### Adjusting biaxial strain in the (100) plane to reach a set band gap for SiO2 (Ama2)

Objective: a band gap of 5.63 eV ± 0.01 eV for SiO2 (Ama2), reached by adjusting the biaxial strain in the (100) plane. Method: PBEsol, run in VASP. Runs can only be made at the following settings: -2, -1, 0, +1 and +2 %.

The first run, at 0 %, gives 5.67 eV.

The value exceeds the target. To establish which way to go, a run at −1 % follows. It gives 5.70 eV.

Fitting a straight line to the last two results puts the target near +1.3 %. A run at +1 %, the nearest available setting, yields 5.63 eV.

This agrees with the target within tolerance, which ends the search.